This section determines the share of Ba replaced by Sr for which the volume per atom of BaFeO3 (cubic perovskite) is 11.6 Å³ within 0.1 Å³. All runs use HSE06 in the unnamed plane-wave code. Runs are available at 0, 33.3, 66.7 and 100 % and at no intermediate or further settings.

The first calculation is done at 33.3 % and gives 11.9 Å³.

The value is above the target, and the direction of change is not yet known, so a second run is done at 66.7 %, giving 11.6 Å³.

This is within the tolerance, so the search ends after two runs.